Finding the biaxial strain in the (0001) plane that gives CaZn2P2 (P-3m1) a target band gap

This search asks at which biaxial strain in the (0001) plane the band gap of CaZn2P2 (P-3m1) reaches 0.646 eV, within 0.007 eV. PBEsol+D3(BJ) calculations in GPAW answer it. For this question, the data set offers runs at -2, -1, 0, +1 and +2 % and nowhere else.

The search begins at 0 %, which gives 0.688 eV. The result exceeds the target. To learn which way to move, we add a run at -1 % and get 0.695 eV. The value moves away from the target. We switch direction and run at +1 %, which yields 0.645 eV. This value falls within the tolerance of the target, so the search ends here after three runs. Interpolating between runs puts exactly 0.646 eV at about +0.98 %.